**Finding the biaxial strain in the (0001) plane that gives GaBP2 (P3m1) a target band gap**

This workflow searches for the biaxial strain in the (0001) plane that brings the band gap of GaBP2 (P3m1) to 1.08 eV (tolerance 0.01 eV). Each run is a G0W0@PBEsol calculation in VASP 6.6.1. Before these calculations, all structures had been relaxed with PBEsol. The permitted settings are fixed at -0.5, 0, +0.5 and +1 %, and no other values can be requested.

The first run, at 0 %, gives 0.98 eV. The result falls short of the target. To establish the direction, a further run is made at +0.5 %, returning 1.03 eV. A straight line through the last two runs reaches the target at about +1.00 %. The nearest available setting is +1 %, which gives 1.08 eV. The result is close enough to 1.08 eV, and the search stops here after three runs.

A complete list of the runs, in chronological order, is given below.

```
strain (%),band gap (eV)
0,0.98
0.5,1.03
1,1.08
```